The question for this part of the work was at what isotropic strain the energy above the undeformed crystal of CsSnI3 (cubic perovskite) comes to 21 meV/atom, within 1 meV/atom. We answered it with LDA calculations in the unnamed plane-wave code. Only the settings +0.6, +1.2, +1.8, +2.4 and +3 % were available for runs, and no values between them have been computed.

We began at +1.2 % and obtained 4 meV/atom. Since the energy rises as the crystal is deformed further, and the value found so far was too low, the search shifted to +2.4 %, where the result was 14 meV/atom. That step was in the right direction but fell short, and going on to +3 % gave 21 meV/atom. The result matches the target of 21 meV/atom within the tolerance, and with three runs made the search was finished.